Among 12 crystals of space group I-42d, the one with a longitudinal speed of sound of 2.7 km/s, within 0.1 km/s, was sought. The longitudinal speed of sound was calculated for one candidate at a time at the PET-OMat-S level with UPET.

Values of the mean atomic mass, available for all candidates beforehand, are collected below.

```
candidate	mean atomic mass (u)
NaGaSe2	63
NaInS2	50
BeGeAs2	58
GaCuS2	49
LaY3Al8	52
AlGaBi2	129
InBN2	38
LiGaS2	35
ScInN2	47
MgHfAs2	88
Ga2SiS	50
LiInTe2	94
```

The choice of the next candidate was based on earlier results for crystals of space group I-42d, according to which a higher mean atomic mass is mostly accompanied by a lower longitudinal speed of sound.

The first candidate was Ga2SiS, for which a longitudinal speed of sound of 5.4 km/s was obtained.

This result is too high, so a crystal with a higher mean atomic mass was chosen next: LiInTe2, whose mean atomic mass is 94 u. It gave 2.7 km/s.

This crystal matches the target of 2.7 km/s within the tolerance and was accordingly taken as the result of the search.